Our task is to find the share of Se replaced by Te for which the density of InCuSeS (P1) comes to 5.621 g/cm³, allowing a deviation of 0.010 g/cm³. The calculations are done with PET-OMat-S+D3(BJ) in UPET. The calculations can only be run at the following settings: 0, 25, 50, 75 and 100 %.

Our first calculation is at 0 %. The result is 5.327 g/cm³.
We started at the edge of the range of settings. That result was too low, which left only the settings on one side as candidates. Of these, 50 % came next, with a result of 5.483 g/cm³.
Drawing a straight line through the last two results, we expect the target near 94 %. We take the closest setting we can, 100 %, and get 5.619 g/cm³.
This meets the target within the tolerance, and the search stops here. All together, three runs were made.